My question here is simple: what biaxial strain in the (001) plane brings the volume per atom of Cu3AuSn4 (C2/m) to 19.168 Å³, give or take 0.020 Å³? To find out, I ran PBEsol calculations in Quantum ESPRESSO. I could only run the calculations at -2.25, -1.5, -0.75 and 0 %, so the answer has to come from those settings.

I started at -2.25 % and got 18.843 Å³. So far the value was too low. It is well established that stretching a crystal usually gives it more volume, so the next setting to try was -1.5 %, and it gave 19.007 Å³.

Fitting a straight line to the last two runs points to about -0.76 %. The nearest setting, -0.75 %, gives 19.175 Å³. This is within the tolerance, so the search is over.